Here we look for a crystal with an effective hole mass of 0.21 mₑ, within 0.05 mₑ, among 12 crystals of space group P-3m1. One candidate at a time is calculated with PBE using FLEUR. For the geometry, the structures were taken as relaxed earlier with PBEsol.

Since the minimum direct gap of each candidate was calculated earlier, we can list it right away:

<table>
<tr><th>candidate</th><th>minimum direct gap (eV)</th></tr>
<tr><td>Sc2AlN3</td><td>1.84</td></tr>
<tr><td>CaMg2N2</td><td>2.19</td></tr>
<tr><td>Sc2GaN3</td><td>2.01</td></tr>
<tr><td>Sc2InN3</td><td>2.12</td></tr>
<tr><td>Mg2CdN2</td><td>0.87</td></tr>
<tr><td>Sr3ZrTi2O9</td><td>2.47</td></tr>
<tr><td>BaMg2P2</td><td>1.79</td></tr>
<tr><td>LiSbTe2</td><td>0.79</td></tr>
<tr><td>YGa2InO6</td><td>2.28</td></tr>
<tr><td>Al2GaInO6</td><td>2.86</td></tr>
<tr><td>BaMg2As2</td><td>1.57</td></tr>
<tr><td>CaCd2P2</td><td>0.97</td></tr>
</table>

Here a trend helps: among crystals of space group P-3m1, a larger minimum direct gap mostly goes with a larger effective hole mass, according to earlier results. This guides which candidate to try next. First on the list is Al2GaInO6, which gives an effective hole mass of 1.47 mₑ. The value lies above the target. A crystal with a smaller minimum direct gap is therefore next: BaMg2As2, whose minimum direct gap is 1.57 eV. It gives 0.27 mₑ. That is too high, so next is a crystal with a smaller minimum direct gap: CaCd2P2, at 0.97 eV. It gives 0.19 mₑ. Here we have found the crystal we wanted, after three runs.